The question for WMoS4 (R3m) is at which biaxial strain in the (0001) plane its strain normal to the plane reaches 1.47 %, within 0.10 %. We answer it with MACE-MPA-0+D3(BJ) calculations in MACE. For this study, runs are limited to -2.4, -1.2, +1.2 and +2.4 %, with nothing in between.

The first run, at -1.2 %, gives 0.61 %.

So far the result is too low. We know that a crystal that is stretched in a plane usually gets thinner across it, so that points to -2.4 % as the next setting. It gives 1.51 %.

The search ends here, since this is within the tolerance. Total: two runs.

An interpolation between the runs gives about -2.35 % as the setting for exactly 1.47 %.